Aim: to find which of 8 crystals of space group P-6m2 has a band gap of 1.6 eV, within 0.1 eV. The band gap is calculated with optB88-vdW in SIESTA, one candidate at a time. No relaxation was performed at this stage. The structures had already been relaxed with r2SCAN.

Known mean atomic mass of the candidates:

```
candidate   mean atomic mass (u)
BaSrPt2O6                  71.11
ZrWGe2                    105.08
ZrWSi2                     82.81
BaCaO2                     52.35
LuSc2AlO6                  38.79
BaSrO2                     64.24
RbPb2AsBr2                122.43
ZrWC2                      74.77
```

Within crystals of space group P-6m2, the mean atomic mass and the band gap have so far tended to move in opposite directions, those with a higher mean atomic mass mostly having a smaller band gap. This informs the selection. The search starts with BaSrO2, which gives 2.7 eV. Above target. Next: ZrWSi2, higher mean atomic mass (82.81 u). Result: 0.0 eV. On a linear estimate the target corresponds to a mean atomic mass of about 71.81 u. Among those left, BaSrPt2O6 lies closest with 71.11 u. Its result is 1.6 eV. The result matches the target of 1.6 eV, so this crystal is the one looked for, found after three runs.